# Target mean nearest-neighbour distance of Sr2TaSnO6 (P4/mmm): scan over pressure

The aim was to find the pressure at which the mean nearest-neighbour distance of Sr2TaSnO6 (P4/mmm) reached 2.196 Å, within 0.001 Å. This was answered with PBE calculations in SIESTA. Only the settings 0, 1.5, 3 and 4.5 GPa were available for the runs.

The first run, at 0 GPa, gave 2.202 Å. The value so far was too high. Since pressure usually brings the atoms closer together, the next run used 3 GPa, which gave 2.190 Å. The last two runs, joined by a straight line, met the target near 1.5 GPa. The next run used 1.5 GPa, as near as was available, and gave 2.196 Å. This met the target of 2.196 Å: at 1.5 GPa, the value was 2.196 Å, after three runs.